Calculations with r2SCAN+D3(BJ) in the unnamed code are used to find the share of Cu replaced by Cd at which the lattice parameter c of CuCSN (R3m) is 16.88 Å, within 0.03 Å. Runs can be performed at 0, 6.25, 12.5 and 25 % and at no other settings.

The initial run is made at 12.5 % and yields 16.59 Å. As the result is too low and its dependence on the setting is not yet known, a second run follows at 6.25 %, which yields 16.44 Å. The straight line through the two most recent results meets the target at roughly 24.6 %. At 25 %, the nearest setting that can be used, the calculation gives 16.90 Å. The result is within the tolerance, so the search is complete after three runs.

A complete record of the runs described above, in the order in which they were made, is given in the following table.

```json
[
  {"share replaced (%)": 12.5, "c (Å)": 16.59},
  {"share replaced (%)": 6.25, "c (Å)": 16.44},
  {"share replaced (%)": 25, "c (Å)": 16.90}
]
```